Question for this entry: at which share of Li replaced by Na does the mean nearest-neighbour distance of Li2Te (antifluorite) come to 2.80 Å (within 0.02 Å)? I answer it with PBEsol runs in VASP. The settings open to me are 0, 25, 62.5, 75 and 100 %, and nothing else.

Run 1 at 75 %: 3.07 Å. That is too high, and one run does not tell me which way to go, so I made a second run at 100 %. It gives 3.14 Å. Further from the target than before. On the other side, 25 % gives 2.90 Å. The last step went the right way but not far enough, so I went further, to 0 %. It gives 2.79 Å. Close enough to 2.80 Å. Search done.